Search for a target maximum zone-centre phonon frequency without LO shift among crystals with the wurtzite structure

Which of 11 crystals with the wurtzite structure has a maximum zone-centre phonon frequency without LO shift of 333 cm⁻¹, within 10 cm⁻¹? To answer this, the maximum zone-centre phonon frequency without LO shift is calculated for one candidate at a time with r2SCAN in the unnamed code.

For each candidate, the bulk modulus is known from earlier calculations and is given here.

| candidate | bulk modulus (GPa) |
|---|---|
| SiGe | 84.37 |
| TaN | 263.55 |
| AcN | 80.08 |
| AlAs | 75.82 |
| CdTe | 40.12 |
| CdSe | 51.42 |
| MgO | 120.75 |
| InAs | 56.66 |
| ZnS | 78.25 |
| InP | 68.13 |
| GaAs | 72.18 |

For crystals with the wurtzite structure, earlier results indicate that the maximum zone-centre phonon frequency without LO shift is mostly higher where the bulk modulus is higher. This trend guides the choice.

1. The first candidate is CdTe, with a calculated maximum zone-centre phonon frequency without LO shift of 142 cm⁻¹.
2. Since the result falls short of the target, the next candidate is MgO, with a higher bulk modulus of 120.75 GPa. Its result is 539 cm⁻¹.
3. The last two results, on a straight line, point to a bulk modulus near 78.91 GPa. Among the candidates not yet calculated, ZnS (78.25 GPa) lies nearest and gives 339 cm⁻¹.

The result matches the target of 333 cm⁻¹ within the tolerance, so this is the crystal that was looked for.